Which of 11 crystals of space group Pmc2_1 has a minimum direct gap of 1.23 eV, within 0.10 eV? We answer this by calculating the minimum direct gap of one candidate after another with PBEsol in Quantum ESPRESSO.

Earlier calculations provide the formation energy of each candidate, listed as follows.

```
candidate  formation energy (eV/atom)
ScInN2                         -0.904
ZrHfO4                         -3.396
TiSiO4                         -2.945
TaVO5                          -2.533
ScGaN2                         -1.159
LiTeH                          -0.386
GaBPN                          -0.374
NbGaO4                         -2.186
AlBPN                          -0.632
SiGeSn2N4                      -0.320
ScAlN2                         -1.602
```

For crystals of space group Pmc2_1, earlier results indicate that the minimum direct gap is mostly smaller where the formation energy is higher. This trend guides the search.

1. The calculation begins with ZrHfO4 and yields 4.40 eV.
2. Being above the target, the result calls for a higher formation energy. The next candidate, SiGeSn2N4 at -0.320 eV/atom, gives 1.27 eV.

This crystal meets the target, and no further candidates are examined.